### Finding a suitable maximum zone-centre phonon frequency without LO shift among crystals that contain titanium

I wanted to find out which of 13 crystals that contain titanium had a maximum zone-centre phonon frequency without LO shift of 623.60 cm⁻¹, within 20.00 cm⁻¹. The candidates were calculated one at a time with PET-MAD-S 1.6 in UPET. The known mean atomic mass of the candidates is listed in the next table.

| candidate | structure | mean atomic mass (u) |
|---|---|---|
| TiNb4N5 | Immm | 48.95 |
| Hf2TiC2N | I4mm | 73.81 |
| TiSn3O8 | Immm | 44.33 |
| ZrTiPt2Si4 | Pm | 80.20 |
| TiWO5 | Pmn2_1 | 44.53 |
| TiAlIrW | F-43m | 112.73 |
| TiSi2C3 | P6_3mc | 23.34 |
| Ti2SiC | Pmmn | 33.96 |
| HfTiW2Mo2 | Imm2 | 130.99 |
| TiSi4C5 | R3m | 22.03 |
| TiWSn4 | Fdd2 | 117.76 |
| TiTaIr4 | F-43m | 166.28 |
| Ti2Ta3C5 | I4/mmm | 69.86 |

The choice was guided by earlier results for crystals that contain titanium, in which a higher mean atomic mass was mostly found together with a lower maximum zone-centre phonon frequency without LO shift.

First, TiWO5 was calculated, giving a maximum zone-centre phonon frequency without LO shift of 992.87 cm⁻¹. To bring the value down, a candidate with a higher mean atomic mass was needed. The choice was TiWSn4, at 117.76 u, and its result was 264.43 cm⁻¹. The last two results, joined by a straight line, pointed to a mean atomic mass of about 81.65 u. The next candidate was therefore ZrTiPt2Si4, with 80.20 u, and it gave 383.82 cm⁻¹. Since the result was below the target, I moved to a lower mean atomic mass and took TiNb4N5 (48.95 u). This gave 612.13 cm⁻¹. This was the crystal that was being looked for, so the search ended.